The task in this entry is to find the biaxial strain in the (110) plane at which the volume per atom of Ti2N (rutile) comes to 11.89 Å³, with a tolerance of 0.03 Å³. I use HSE06 in the unnamed plane-wave code. The available settings are limited to -3, -2, -1 and 0 %. No other settings can be run.

Beginning with 0 %, I get 12.07 Å³. I next try -1 %, because the current value is too high and stretching a crystal usually gives it more volume. The run gives 11.89 Å³. This meets the target of 11.89 Å³ within the tolerance, so no further run is needed.